Here we search for one setting. What share of Ni replaced by Ir brings the density of Ni2SiGe (Pmm2) to 13.2 g/cm³? We accept any result within 0.3 g/cm³. The runs use the unnamed code with PBE. The answer must come from the settings we can actually run. Those are 0, 25, 50, 75 and 100 %, and only those.

Our starting point is 25 %. There the value is 9.0 g/cm³. The value is below the target. With a single point we cannot yet see the direction. We try 75 %. The result is 12.3 g/cm³. A linear estimate from the last two runs puts the target near 89 %. We take the closest setting we have, 100 %. The result is 13.9 g/cm³. None of the settings gives a result within the tolerance. The target of 13.2 g/cm³ is bracketed by the neighbours 75 % and 100 %. Of these, 100 % comes closest, with 13.9 g/cm³. If we join the two results by a straight line, the target sits at about 89 %.